So for AlAs (zinc blende), we're looking for the strain along [111] under uniaxial stress where the phonon-limited electron mobility at 300 K comes out at 442 cm²/(V s), within 3 cm²/(V s). The runs are PBEsol, done in Quantum ESPRESSO 7.5. The mobility also draws on other calculations: HSE06 bands from VASP, and GGA electron–phonon couplings from Quantum ESPRESSO. The choices are 0, +0.75, +1.5 and +2.25 %. Those are the only settings we can run.

Let's begin at 0 %. We get 457 cm²/(V s).

The first run used the extreme setting. Its value came out too high. That leaves one direction. We try +0.75 % and get 443 cm²/(V s).

That is close enough to 442 cm²/(V s). The search is done after two runs.